**Tuning the surface energy of ZnCdO2 (P3m1) through the thickness of a film with (11-20) faces**

To see where the surface energy of ZnCdO2 (P3m1) comes to 0.719 J/m² within 0.005 J/m², I varied the thickness of a film with (11-20) faces and calculated each case with PBEsol in Quantum ESPRESSO. The settings available to me are 5.1, 6.8, 8.4 and 10.1 Å, and nothing in between.

The first calculation was at 5.1 Å. It came out at 0.814 J/m². The value from my first run was too high, and that run had used the last setting available in that direction. That left one side only, so I tried 8.4 Å and got 0.740 J/m². The direction was right but the step too small, so the next run was at 10.1 Å, which gave 0.720 J/m². This is close enough to 0.719 J/m², and the search ended with that run.